**Searching crystals that contain hafnium for a chosen effective electron mass**

In this example we search among 8 crystals that contain hafnium. The goal is an effective electron mass of 0.417 mₑ, within 0.020 mₑ. We run optB88-vdW calculations in CP2K, one candidate after another. Keep in mind how the structures were prepared. They were relaxed earlier with r2SCAN. The next table shows one known value per candidate. It is the minimum direct gap, taken from earlier calculations.

| candidate | structure | minimum direct gap (eV) |
|---|---|---|
| HfSnS4 | Imma | 0.4 |
| HfSiO4 | Fmmm | 4.1 |
| HfSn3O8 | Cmmm | 2.0 |
| Sr3ZrHf2O9 | P4/mmm | 3.9 |
| MgHfIn2O6 | P-3m1 | 1.6 |
| HfGeO4 | I4_1/a | 4.5 |
| HfSnO4 | P-42_1m | 2.8 |
| HfSn3O8 | I-42m | 2.0 |

We can use earlier results for crystals that contain hafnium. In these, a larger minimum direct gap usually comes with a larger effective electron mass. So the minimum direct gap helps us choose. First we calculate HfGeO4. The result is 0.750 mₑ. This result is too high. So we pick a crystal with a smaller minimum direct gap. We choose HfSn3O8 (Cmmm), whose minimum direct gap is 2.0 eV. It gives 0.273 mₑ. By a straight line through the last two points, the target lies near 2.8 eV in minimum direct gap. HfSnO4 (2.8 eV) is nearest and gives 0.412 mₑ. So this crystal matches the target of 0.417 mₑ. We can stop the search now.